The goal: among 13 crystals that contain lanthanum, find an elastic constant C12 of 74.01 GPa. Within 4.00 GPa is fine. The elastic constant C12 comes from SevenNet-0, run in SevenNet 0.13.0, candidate by candidate.

Each candidate has a known formation energy from earlier calculations. They are listed below.

| candidate | structure | formation energy (eV/atom) |
|---|---|---|
| LaNi2SiGe | I4mm | -0.764 |
| LaScAlBiO6 | R3 | -2.702 |
| Cs2LiLaI6 | Fm-3m | -1.630 |
| La5YO9 | P3m1 | -3.466 |
| LiLa3In4 | I4mm | -0.496 |
| KLaRu2O6 | P4/mmm | -1.723 |
| LaAl2BiO6 | P-3m1 | -2.541 |
| La2SnPbO6 | R-3 | -2.409 |
| LaLuYAlO6 | R3 | -3.326 |
| LaFeGe | P-62m | -0.390 |
| LaGaHg | P-6m2 | -0.573 |
| NaLaHf2O6 | P4/mmm | -3.290 |
| CsLaGe2O6 | P4/mmm | -1.960 |

We look at earlier results for crystals that contain lanthanum. Those with a higher formation energy mostly show a lower elastic constant C12. So we choose with that in mind.

1. Let's begin with CsLaGe2O6. We get 103.32 GPa.
2. Too high. So next we want a higher formation energy. That's LaNi2SiGe, at -0.764 eV/atom. It gives 80.12 GPa.
3. The straight line through the last two results hits the target near -0.449 eV/atom in formation energy. Of the crystals left, LiLa3In4 is nearest, with -0.496 eV/atom. It comes out at 35.90 GPa.
4. Put a straight line through the last two results. It puts the target at a formation energy of about -0.727 eV/atom. Of those left, LaGaHg comes closest, at -0.573 eV/atom. It gives 78.00 GPa.

So this is the crystal we were looking for.